This example shows how to search for the pressure that brings the change in volume per atom of ZnSiN2 (P3m1) to −3.0 %, within 0.1 %. Each run is a PET-OMAD-S calculation in UPET. Each calculation has to use one of the settings listed here: 1.5, 3, 4.5 and 6 GPa.

The first run, at 4.5 GPa, gives −2.3 %. That is too high, and a single run cannot tell us which way to go, so we make a second run at 6 GPa. It gives −3.0 %. This lies within the tolerance, so the search is finished after two runs.